Among 11 crystals of space group F-43m, one with a density of 5.5 g/cm³, within 0.3 g/cm³, is sought. Candidates are calculated one at a time with PET-MAD-S 1.6 in UPET 0.3.1. The candidates and their known mean atomic mass are as follows:

```
candidate	mean atomic mass (u)
CsKTeCl6	57
CsKAgBiBr6	97
MgAgAuSn	112
BaAlCuH6	26
Ag2HgSi	111
Ga2SbAs	84
HfSnO4	60
HfSiO4	45
HfGeO4	53
CsRbInAgF6	56
GeSn14C	109
```

The choice is guided by earlier results for crystals of space group F-43m: where the mean atomic mass is higher, the density is mostly higher as well. The first candidate is HfGeO4, with a density of 3.5 g/cm³. Too low. Moving to a higher mean atomic mass, the next candidate is Ga2SbAs (84 u), which yields 5.4 g/cm³. This crystal is the one looked for, found after two runs.